We determine, with PBEsol calculations in Quantum ESPRESSO, the pressure that brings the volume per atom of HfN (rock salt) to 11.14 Å³ within 0.01 Å³. Calculations are available only at 0, 2, 4, 6 and 8 GPa.

The first run, at 0 GPa, gives 11.37 Å³. Given that pressure lowers the volume per atom and that the present value is too high, the next run uses 2 GPa. Its result is 11.29 Å³. A linear estimate from the last two runs places the target near 5.7 GPa. The closest setting that can be run is 6 GPa, and it gives 11.14 Å³. The target value 11.14 Å³ is reached within the tolerance, which ends the search.